For PtIr (R-3m), we search for the biaxial strain in the (10-10) plane that gives a volume per atom of 15.02 Å³ within 0.04 Å³. The runs use PBEsol in VASP. Calculations are available only at -1.5, 0, +1.5 and +3 %.

At 0 %, the result is 14.53 Å³. Because stretching a crystal usually gives it more volume, a result that is too low points to +1.5 %. That setting gives 14.77 Å³. A linear estimate from the last two runs gives about +3.1 %. We run at +3 %, the closest setting, and obtain 15.02 Å³. The result lies within the tolerance. The search ends after three runs.